For IrO2 (rutile), we look for the pressure that brings the product of resistivity and mean free path to 11.748 ×10⁻¹⁶ Ω m², allowing a tolerance of 0.006 ×10⁻¹⁶ Ω m². Each run is a PBEsol calculation in VASP. Calculations can be run only at the settings 0, 1.5, 3 and 4.5 GPa.

A first run at 0 GPa gives a value of 11.876 ×10⁻¹⁶ Ω m². Too high at the first, end-of-range setting. That leaves settings on one side only. The next, 1.5 GPa, gives 11.830 ×10⁻¹⁶ Ω m². A straight line through the last two runs reaches the target at about 4.2 GPa. The nearest setting available is 4.5 GPa, which gives 11.752 ×10⁻¹⁶ Ω m². The result is within the tolerance of the target value, so no further runs are needed. In total the search took three runs.